A value of the pressure is looked for at which the density of AlB5N6 (P3m1) lies within 0.004 g/cm³ of 3.517 g/cm³. The calculations are done in VASP 6.6.1 with PBEsol. It should be kept in mind that runs are possible at 0, 3, 6 and 9 GPa and at no other settings.

A value of 3.456 g/cm³ is found in the first run, which is made at 0 GPa. So far the result is too low. It is known that pressure raises the density. Accordingly, 3 GPa is tried next, and 3.487 g/cm³ is obtained. A straight line through the last two runs reaches the target at about 5.9 GPa. The nearest setting available is 6 GPa, where 3.517 g/cm³ is obtained. This is within the tolerance, so the search is complete.

In the following table, the runs are shown in the sequence in which they were made.

```
pressure (GPa),density (g/cm³)
0,3.456
3,3.487
6,3.517
```